Calculations with MS2 (VASP) were run on one candidate after the other to find which of 9 crystals that contain oxygen has an effective electron mass of 0.207 mₑ, with a tolerance of 0.040 mₑ. Prior to computing the properties, each structure was relaxed with PBE.

Earlier calculations provide the minimum direct gap of each candidate, as given in the table below.

```
candidate  structure  minimum direct gap (eV)
CsClO3        Pmn2_1                     5.84
Ca2ZrTiO6     P4/mmm                     2.84
BeAl2O4         Pnma                     6.59
YAlO3         I4/mcm                     4.03
ZrHf3O8        P-4m2                     4.62
GeSnO4        Pmn2_1                     1.00
AlInO3        I4/mcm                     0.85
ScAlO3        I4/mcm                     3.15
LaAlO3        I4/mcm                     3.85
```

Among crystals that contain oxygen, a larger minimum direct gap has mostly gone with a larger effective electron mass in earlier results, and the choice of candidates follows this trend.

For ScAlO3, the first candidate, the result is 1.206 mₑ. Too high. A crystal with a smaller minimum direct gap is chosen, AlInO3 (0.85 eV), and gives 0.206 mₑ. This matches 0.207 mₑ within the tolerance, and the search ends with this crystal.